### Tuning the density of SnSb2Te4 (I-4m2) by strain along [001] under uniaxial stress

The question is which strain along [001] under uniaxial stress brings the density of SnSb2Te4 (I-4m2) to 6.48 g/cm³, within 0.01 g/cm³. It is answered with PET-OMAD-S in UPET. The data set covers -3, -2, -1 and 0 % and no other settings.

We start at −3 %. This gives 6.60 g/cm³. The last value was too high. It is known that stretching a crystal usually lowers its density. The next run therefore uses −1 %, and the result is 6.48 g/cm³. This is close enough to 6.48 g/cm³. The search is complete.